At what biaxial strain in the (0001) plane is the minimum direct gap of BN (P6_3/mmc) 3.967 eV, to within 0.020 eV? We find out with rSCAN calculations in Quantum ESPRESSO 7.5. A prior relaxation with rev-vdW-DF2 supplies the structures used here. Runs are possible only at -2, -1, 0, +1 and +2 %.

The first try uses 0 % and yields 4.140 eV. This exceeds the target, but one result cannot say which way to move. A second run at +1 % gives 4.057 eV. A straight line through the last two results puts the target at roughly +2.1 %. At +2 %, the nearest setting available, the value is 3.974 eV. This meets the target of 3.967 eV within the tolerance, and the search stops.